# Share of N replaced by O as a control parameter for the density of states near the Fermi level of TaN (WC type)

For TaN (WC type), the share of N replaced by O is sought at which the density of states near the Fermi level comes to 0.340 states/eV per atom, with a tolerance of 0.010 states/eV per atom. Each run is a PBEsol calculation in VASP. Calculations are available only at 0, 5.56, 12.5 and 25 %.

At 5.56 %, the starting point, the value is 0.072 states/eV per atom.

Since the result is too low and its dependence on the setting is not yet known, a second run follows at 25 %. It yields 0.334 states/eV per atom.

With this result inside the tolerance, the search is complete.